# Selecting crystals that contain ruthenium by c-axis Drude plasma energy

Which of 12 crystals that contain ruthenium has a c-axis Drude plasma energy of 3.20 eV, within 0.20 eV? The c-axis Drude plasma energy is calculated with r2SCAN in the unnamed code, one candidate at a time. Earlier calculations already provide the Fermi velocity for each candidate. These values are:

```json
[
  {"candidate": "Ta2AgRu (I4/mmm)", "mean Fermi velocity (×10⁵ m/s)": 5.09},
  {"candidate": "Nb2RuMo (P4/mmm)", "mean Fermi velocity (×10⁵ m/s)": 4.29},
  {"candidate": "TaAlRhRu (P4mm)", "mean Fermi velocity (×10⁵ m/s)": 4.57},
  {"candidate": "AgRhRu2 (P3m1)", "mean Fermi velocity (×10⁵ m/s)": 4.33},
  {"candidate": "Ta2CuRu (I4/mmm)", "mean Fermi velocity (×10⁵ m/s)": 4.94},
  {"candidate": "IrRu (P4/mmm)", "mean Fermi velocity (×10⁵ m/s)": 7.13},
  {"candidate": "Al2NiRu (P4/mmm)", "mean Fermi velocity (×10⁵ m/s)": 5.51},
  {"candidate": "TiNbRu2 (P4/mmm)", "mean Fermi velocity (×10⁵ m/s)": 3.70},
  {"candidate": "PtRu (P4/nmm)", "mean Fermi velocity (×10⁵ m/s)": 5.65},
  {"candidate": "Nb2CuRu (P4/mmm)", "mean Fermi velocity (×10⁵ m/s)": 3.23},
  {"candidate": "RuMoSiC (P3m1)", "mean Fermi velocity (×10⁵ m/s)": 3.13},
  {"candidate": "RhRu (WC type)", "mean Fermi velocity (×10⁵ m/s)": 4.71}
]
```

Among crystals that contain ruthenium, a higher Fermi velocity has mostly gone with a higher c-axis Drude plasma energy in earlier results, and the search uses this as a guide. For IrRu, the first candidate, the c-axis Drude plasma energy comes out at 10.05 eV. Too high. Next is RuMoSiC, whose Fermi velocity is lower at 3.13 ×10⁵ m/s. Result: 3.11 eV. With this result the crystal in question is found, after two runs.